For InTl (R-3m), the thickness of a film with (11-20) faces that gives a work function of 3.64 eV, within 0.01 eV, is sought with PBE calculations in GPAW. Only the settings 5.2, 7, 8.7 and 10.4 Å are available for runs.

The first run, at 5.2 Å, gives 3.86 eV. The first run used the extreme setting and gave a value that is too high, so only settings on one side remain. The next is 7 Å, which gives 3.74 eV.

The step helped but fell short. A run further on, at 10.4 Å, yields 3.61 eV. The results at 7 Å and 10.4 Å bracket the target. At 8.7 Å, between them, the result is 3.64 eV. This is within tolerance of the target, 3.64 eV, and the search ends after four runs.